Finding the thickness of a film with (001) faces that gives Na3AsS4 (P-42_1c) its desired electron affinity

Calculations with PBE, performed in GPAW, are used to locate the thickness of a film with (001) faces at which Na3AsS4 (P-42_1c) has an electron affinity of 4.216 eV, within 0.010 eV. Within this study, a crystal can be computed at 7.2, 10.8, 14.4 and 18 Å only.

A first calculation at 7.2 Å yields 4.063 eV. The search began at the very edge of the available settings, and that first result fell short. The next step was therefore 10.8 Å, and it produced 4.157 eV.

The last step went the right way but not far enough, so the next run is at 14.4 Å, further on. It gives 4.220 eV. That is close enough to the target of 4.216 eV, so the search stops after three runs.